In this example we search 10 films with (0001) faces for an electron affinity of 1.52 eV, allowing 0.20 eV, and we calculate the electron affinity of one candidate at a time with HSEsol in VASP 6.6.1. The geometries entering these calculations come from a prior relaxation with PBEsol. Before starting, we list the band gap of each candidate, which is known from earlier calculations.

```
candidate         crystal structure                     film  band gap (eV)
MgGeO3(0001)                    R-3                    4.6 Å          4.846
Gd2O3(0001)                       –   12 Å, O at the surface          5.168
Lu2O3(0001)                   P-3m1                   11.4 Å          5.284
Li2MgPb(0001)              P6_3/mmc                    4.3 Å          0.731
Ge15Sb2N18(0001)                  –   8 Å, Sb at the surface          1.327
Al2O3(0001)                    R-3c                    8.7 Å          6.490
Gd2SeO2(0001)                     –  12 Å, Se at the surface          1.702
Ge15P2N18(0001)                   –    8 Å, P at the surface          2.098
SnO2(0001)                   P3_221                   10.4 Å          3.319
Si3N4(0001)                  P6_3/m                    7.3 Å          3.216
```

Among films with (0001) faces, a larger band gap has mostly gone together with a smaller electron affinity in earlier results. We use this trend to decide which candidate to try next.

We start with Lu2O3(0001), whose electron affinity comes out as 2.44 eV. This is too high, so a crystal with a larger band gap is chosen next: Al2O3(0001), with a band gap of 6.490 eV. It gives 1.50 eV. With 1.50 eV, Al2O3(0001) meets the target of 1.52 eV, after two runs in all.